### Crystals of three elements: selection by minimum direct gap

Among 9 crystals of three elements, a crystal with a minimum direct gap of 4.71 eV, to within 0.10 eV, was sought. Candidates were calculated one after another with PBEsol0, using VASP. The crystal structures had been relaxed beforehand with PBE.

For all candidates, the mean atomic mass was available beforehand. The values are listed below.

\begin{tabular}{lr}
\hline
candidate & mean atomic mass (u) \\
\hline
ScGaO3 (R3c) & 32.54 \\
GeSn2N4 (Pm) & 52.30 \\
ScAlN2 (C2/m) & 24.99 \\
Ti2GeO6 (C2) & 29.37 \\
SnC2O6 (C222) & 26.53 \\
Sc2I3Br3 (P-6) & 88.79 \\
ZrTi3O8 (Cmmm) & 30.23 \\
SiCO4 (C2) & 17.35 \\
Al5InN6 (P2/m) & 27.81 \\
\hline
\end{tabular}

The choice of candidates was guided by earlier results for crystals of three elements, in which the minimum direct gap was mostly smaller where the mean atomic mass was higher.

The search began with Sc2I3Br3, which gave a minimum direct gap of 3.20 eV. To raise the result, a candidate with a lower mean atomic mass was selected, namely GeSn2N4 (52.30 u). It gave 2.24 eV. Contrary to the rule of thumb, the calculation for GeSn2N4 led away from the target. The mean atomic mass was therefore not a complete guide. To raise the result, a candidate with a lower mean atomic mass was selected, namely SnC2O6 (26.53 u). It gave 4.72 eV. With this result the search was complete, as the crystal met the target.